Target: a Debye temperature of 536.1 K within 10.0 K, among 13 crystals that contain nickel. Each candidate is calculated in turn with PET-OMat-S in UPET 0.3.1. Values of mean nearest-neighbour distance for the candidates, taken from earlier calculations:

```
candidate    structure  mean nearest-neighbour distance (Å)
Mg2Co3Ni3C2       P4mm                                2.040
NiPd              Pmmn                                2.547
FeNiPtW           P4mm                                2.607
NiIr              Pmmm                                2.498
TaNiSi2         Pmn2_1                                2.464
AlNi4Ge3         Im-3m                                2.543
ErY3Ni4Sb4       P-43m                                2.741
InNiPdSb        Pmn2_1                                2.621
CoNi2Cu           P3m1                                2.468
MnFe2Co3Ni6       Pmm2                                2.477
Fe4Co3Ni        I4/mmm                                2.454
HfCoNiSi2        I-4m2                                2.380
LiNi3C           Pm-3m                                2.025
```

Earlier results for crystals that contain nickel show that a larger mean nearest-neighbour distance mostly goes with a lower Debye temperature. This guides the choice among the candidates. Starting with MnFe2Co3Ni6 gives 473.5 K. Since the value is too low, the search moves to a smaller mean nearest-neighbour distance: HfCoNiSi2 (2.380 Å), giving 427.9 K. The result for HfCoNiSi2 moved away from the target, against the rule of thumb, so mean nearest-neighbour distance is not all that counts. The search goes on. To bring the value up, Mg2Co3Ni3C2 with a smaller mean nearest-neighbour distance (2.040 Å) is calculated next: 536.9 K. The value falls inside the tolerance, so the search stops with this crystal.